### Searching crystals of space group P4mm that contain oxygen for a wanted shear modulus

There are 8 crystals of space group P4mm that contain oxygen to choose from. We look for one with a shear modulus of 13 GPa, within 2 GPa. The shear modulus is calculated with r2SCAN in the unnamed code, one candidate at a time. We start from known values. The table shows the volume per atom of each candidate, taken from earlier calculations.

| candidate | volume per atom (Å³) |
|---|---|
| NaTi2BiO6 | 12.6 |
| BaSnO2 | 18.6 |
| GeSnO2 | 15.9 |
| ZrTiPb2O6 | 13.7 |
| Ba2TiPbO6 | 14.4 |
| HfTiPb2O6 | 13.6 |
| CaSnO2 | 17.8 |
| TaNbP2O10 | 12.0 |

Earlier data on crystals of space group P4mm that contain oxygen help here. In these, the shear modulus is mostly lower where the volume per atom is larger. This tells us which candidate to try.

The first candidate is TaNbP2O10. Its shear modulus comes out as 68 GPa.

This is too high. So we pick a crystal with a larger volume per atom: CaSnO2, with 17.8 Å³. It gives 14 GPa.

The value agrees with 13 GPa within the tolerance. So this crystal is the one we wanted.